# Matching a target density within crystals that contain aluminium

We search 11 crystals that contain aluminium for a density of 3.92 g/cm³, within 0.10 g/cm³, with one PET-MAD-S 1.6 calculation in UPET per candidate.

The table gives the known mean atomic mass of each candidate.

\begin{tabular}{lr}
\hline
candidate & mean atomic mass (u) \\
\hline
Ca4Al6O13 (I-43m) & 23.1 \\
Al5Ga3Sb4As4 (Pm) & 70.7 \\
MgAlAg2 (Heusler) & 66.8 \\
Y3Al3Ga2N8 (P3m1) & 37.4 \\
Al2AsP (F-43m) & 40.0 \\
AlGa3In2Sb6 (P3m1) & 99.7 \\
LaTiAl4 (P6/mmm) & 49.1 \\
TiAl2Ag (P-6m2) & 52.4 \\
AlCuRu2 (Heusler) & 73.2 \\
Al2InAsP2 (P3m1) & 50.9 \\
AlGaAsP (Pm) & 50.7 \\
\hline
\end{tabular}

Among crystals that contain aluminium, a higher mean atomic mass has mostly gone with a higher density in earlier results. The choice is guided by this.

The first candidate, Al2AsP, gives 3.06 g/cm³. A higher mean atomic mass should raise the result, so LaTiAl4 (49.1 u) is calculated next, giving 4.00 g/cm³. The search therefore ends here, with this crystal as the one sought.